**Search among crystals that contain molybdenum for a given Fermi velocity**

This entry records a search among 12 crystals that contain molybdenum for one with a Fermi velocity of 7.91 ×10⁵ m/s, to within 0.10 ×10⁵ m/s. Candidates are calculated one after another using LDA in VASP. The structures used here are those obtained from a relaxation with PBEsol.

For all candidates, the mean atomic mass is available in advance. The values are as follows.

| candidate | structure | mean atomic mass (u) |
|---|---|---|
| WMo3 | Immm | 118 |
| TaWMo | Fmm2 | 154 |
| MoP | WC type | 63 |
| ReMo2 | Fmmm | 126 |
| WMo | Cmmm | 140 |
| CuMo | P4/mmm | 80 |
| LiMoO2 | R-3m | 34 |
| WMo2 | Fmmm | 125 |
| MoB | Cmcm | 53 |
| WMo2 | I4/mmm | 125 |
| ZrMoSnC | Pmm2 | 79 |
| RuMo | WC type | 99 |

For crystals that contain molybdenum, previous results indicate that the Fermi velocity is mostly higher when the mean atomic mass is higher. This is used to order the candidates.

The search began with WMo2 (Fmmm). Its Fermi velocity came out as 7.44 ×10⁵ m/s. The result falls short of the target. The next candidate is therefore WMo, whose mean atomic mass is higher at 140 u. Its result was 7.80 ×10⁵ m/s. Drawing a straight line through the previous two results pointed to a mean atomic mass of about 145 u. Among those left, TaWMo (154 u) was closest. Its result was 7.95 ×10⁵ m/s. The result matches the target of 7.91 ×10⁵ m/s, so this is the crystal that was looked for. The search took three runs.